The task: find the biaxial strain in the (11-20) plane that gives CoRh (WC type) a Fermi velocity of 3.544 ×10⁵ m/s, within 0.005 ×10⁵ m/s. We use PBEsol in VASP 6.6.1. The available runs use 0, +0.5, +1 and +1.5 %, and nothing lies in between.

The search begins at 0 %, which gives 3.495 ×10⁵ m/s. The search starts at the end of the available range, but the value there is too low. As a result, every remaining candidate lies on one side, and +1 % comes next. It yields 3.576 ×10⁵ m/s. A linear estimate gives about +0.60 %. Since +0.5 % is the nearest available setting, we run it and get 3.544 ×10⁵ m/s. The result falls within the tolerance, which completes the search.

The next table sums up the runs in the order in which the text describes them.

```json
[
  {"strain (%)": 0, "mean Fermi velocity (×10⁵ m/s)": 3.495},
  {"strain (%)": 1, "mean Fermi velocity (×10⁵ m/s)": 3.576},
  {"strain (%)": 0.5, "mean Fermi velocity (×10⁵ m/s)": 3.544}
]
```